# Screening crystals that contain tin for a target effective electron mass

The target was an effective electron mass of 0.214 mₑ, within 0.009 mₑ, and the candidates were 8 crystals that contain tin. I calculated them one at a time with SCAN in GPAW. I used structures that had been relaxed beforehand with rev-vdW-DF2.

Earlier calculations had given the band gap for every candidate, listed below.

| candidate | structure | band gap (eV) |
|---|---|---|
| Ge3SnTe2Se2 | Pm | 0.5 |
| SnPbI2F2 | P4mm | 1.8 |
| CaSnO2 | P4mm | 1.8 |
| GeSnSe2 | P2_1/m | 0.7 |
| SnPb3O4 | I4mm | 1.0 |
| GeSnSe2 | Pmn2_1 | 0.6 |
| CaSnI2F2 | P4mm | 2.4 |
| BaSnO2 | P4mm | 1.1 |

For crystals that contain tin, a larger band gap had mostly gone with a larger effective electron mass in earlier results. I chose candidates with that in mind.

First I calculated CaSnI2F2. Its effective electron mass was 0.432 mₑ.

That was too high, so I took a crystal with a smaller band gap next: BaSnO2, with a band gap of 1.1 eV. It gave 0.503 mₑ.

The step to BaSnO2 led away from the target, against expectation, so the band gap did not tell the whole story. The search continued. Since the value was too high, I went for Ge3SnTe2Se2, with a smaller band gap of 0.5 eV. It came out at 0.196 mₑ.

The last two points, on a straight line, pointed to a band gap of about 0.5 eV. Among the remaining crystals, GeSnSe2 (Pmn2_1) with 0.6 eV was closest. It gave 0.222 mₑ.

With this crystal inside the tolerance, the search was complete after four runs.